At which shear strain ε_xy does the band gap of CaSe (rock salt) reach 1.77 eV, within 0.01 eV? Calculations with PBEsol in the unnamed plane-wave code answer this. We are restricted to runs at 0, +0.29, +0.57, +0.86, +1.14, +1.43, +1.71 and +2 %.

The first run, at 0 %, gives 1.88 eV. Next comes +0.57 %, which gives 1.85 eV. It is chosen because the first run, made at the extreme setting, gave a value that was too high, so only settings on the opposite side are left to try.

A straight line through the last two runs reaches the target at about +2.09 %. The nearest available setting is +2 %, which gives 1.75 eV. The linear estimate from the last two runs is about +1.71 %. The closest setting we can use is +1.71 %, and there the result is 1.77 eV. This meets the target of 1.77 eV within the tolerance, and the search ends.